**Identification of a crystal with a given transverse speed of sound from among crystals that contain aluminium**

Among 12 crystals that contain aluminium, one is sought whose transverse speed of sound equals 1.5 km/s within 0.1 km/s. The candidates are calculated one after the other with PET-MAD-S 1.6 in UPET 0.3.1. The following table gives the mean atomic mass of all candidates, as known beforehand.

\begin{tabular}{lrr}
\hline
candidate & structure & mean atomic mass (u) \\
\hline
NbAl2 & P6/mmm & 49 \\
Al8Sb4As3P & I-4m2 & 60 \\
CaAlInTe2S2 & C2 & 72 \\
Al3Rh & Cu3Au type & 46 \\
AlCuPt2F12 & P-1 & 44 \\
Hf3TiAl2C2 & P-6m2 & 83 \\
Al3AsP2 & P3m1 & 36 \\
ScAlIn2N4 & Cm & 45 \\
Al5InSbAs5 & Pm & 62 \\
Al2GaAu3Te6 & Cm & 123 \\
AlIn6P7 & R3m & 67 \\
YAlN2 & P4/mmm & 36 \\
\hline
\end{tabular}

The choice is guided by earlier results for crystals that contain aluminium: where the mean atomic mass is higher, the transverse speed of sound mostly takes a smaller value.

1. The first crystal calculated is Al8Sb4As3P, with a result of 3.0 km/s.
2. As the value exceeds the target, the next candidate should have a higher mean atomic mass. This is Hf3TiAl2C2, at 83 u, which gives 3.6 km/s.
3. For Hf3TiAl2C2, the result moved in the wrong direction, which shows that the mean atomic mass is not the sole guide. The search is continued. To lower the result, the search moves to a higher mean atomic mass: Al2GaAu3Te6, with 123 u, gives 1.5 km/s.

This crystal therefore satisfies the condition, and the search ends after three runs.